Calculations with r2SCAN+D3(BJ) in GPAW are run on one candidate at a time to find which of 10 crystals that contain selenium has an effective electron mass of 0.123 mₑ, within 0.020 mₑ. Earlier calculations supply the minimum direct gap of the candidates, and the table below gathers these values.

```
candidate	structure	minimum direct gap (eV)
HfSe2	CdI2 type	1.76
ZrHf2SeS5	P3m1	1.37
AlGaSeS	P3m1	2.16
Ga6In2Te3Se5	P3m1	0.88
SiSnSe3S	P3m1	1.34
In4Te2SeS	Cm	0.56
GeSnSe2S2	Pm	0.71
In4TeSeS2	Cm	0.99
In5BiSe9	Cm	1.42
WMoSe3S	P2_1/m	1.45
```

Among crystals that contain selenium, earlier results indicate that a larger minimum direct gap mostly goes with a larger effective electron mass, so the search was steered by the minimum direct gap of each candidate.

Calculating In4TeSeS2 first yields an effective electron mass of 0.160 mₑ.

To bring the value down, the search turns to Ga6In2Te3Se5, which has a smaller minimum direct gap of 0.88 eV. Its result is 0.134 mₑ.

That result matches the target of 0.123 mₑ, so this crystal is the one that was sought.